**Adjusting the biaxial strain in the (0001) plane to set the effective electron mass of Ti2ZnGeO6 (R3)**

To determine at which biaxial strain in the (0001) plane the effective electron mass of Ti2ZnGeO6 (R3) comes to 1.50 mₑ (within 0.02 mₑ), we performed a series of PBE calculations with the unnamed plane-wave code. Runs can be carried out only at -3, -2, -1 and 0 %, with no intermediate settings.

The search starts at 0 % with a result of 1.82 mₑ. With the first run placed at one end of the range of settings and its result too high, all remaining candidates lie on a single side. Among them, −2 % comes next, and it gives 1.60 mₑ. A straight line through the last two runs reaches the target at about −2.9 %. The nearest available setting is −3 %, which gives 1.50 mₑ. This value is within the tolerance, so the search ends after three runs.